# Determination of the biaxial strain in the (0001) plane at which WSeS (P-6m2) attains a target minimum direct gap

The aim was to find the biaxial strain in the (0001) plane for which the minimum direct gap of WSeS (P-6m2) equals 1.145 eV to within 0.020 eV. To this end, PBE+D3(BJ) calculations were run with VASP. The accessible settings are restricted to -1, 0, +1 and +2 %, and no runs are possible at any other value.

A first calculation was made at +2 %, yielding 0.719 eV. A value below the target was obtained in the first run, which used a setting at one end of the range. The search is therefore continued on the one remaining side, with 0 %. The result is 0.991 eV. According to a straight line through the last two runs, the target lies at about -1.1 %. The closest setting available, -1 %, gave 1.138 eV. The tolerance is met, and the search is concluded with three runs in total.